## Matching a wanted longitudinal speed of sound within crystals that contain indium

Which of 11 crystals that contain indium has a longitudinal speed of sound of 6.6 km/s, within 0.1 km/s? The longitudinal speed of sound is computed one candidate at a time with PET-OMat-S in UPET 0.3.1. For all candidates the mean atomic mass is known already:

| candidate | structure | mean atomic mass (u) |
|---|---|---|
| Al2In3Sb2As3 | R3m | 86.67 |
| ZrInFeAu | P4mm | 114.71 |
| In2CuAgSe2S2 | C2 | 77.89 |
| Sc3InN | Pm-3m | 52.74 |
| Sc4InN5 | I4/m | 36.47 |
| Al3GaIn4As4P4 | P1 | 64.60 |
| InTlCu2S4 | I-4 | 71.82 |
| In3Bi2P | P3m1 | 132.23 |
| ScGaInN3 | P3m1 | 45.25 |
| ScAl2Ga2InN6 | Cm | 36.44 |
| Mg3Zn3In4N8 | C2 | 46.69 |

The choice uses a trend from earlier results for crystals that contain indium: where the mean atomic mass is higher, the longitudinal speed of sound is mostly lower.

I started with In2CuAgSe2S2. Its longitudinal speed of sound comes out as 3.9 km/s.

Fell short. Next, ScAl2Ga2InN6, whose mean atomic mass is lower at 36.44 u, gives 7.3 km/s.

By a linear estimate the target needs a mean atomic mass of about 44.97 u. I ran ScGaInN3 (45.25 u), the nearest remaining, and got 6.7 km/s.

So this one matches 6.6 km/s, and the search ends here.